The task is to find the pressure at which RbBr (rock salt) has an entropy at 298 K of 48.9 J/(K·mol of atoms), to within 0.3 J/(K·mol of atoms). I use PBEsol in Quantum ESPRESSO for the runs. The available settings are 0, 1.5, 3 and 4.5 GPa. I cannot run the calculation at any other value.

I start at 0 GPa, which gives 54.1 J/(K·mol of atoms). Because the first run, at the end of the range, gave a value that was too high, I could only move in one direction. I chose 1.5 GPa and obtained 51.0 J/(K·mol of atoms). From the last two runs, a linear estimate gives roughly 2.5 GPa. I use 3 GPa, as close as the settings allow, and get 48.9 J/(K·mol of atoms). The search is complete after three runs, as the result falls within the tolerance.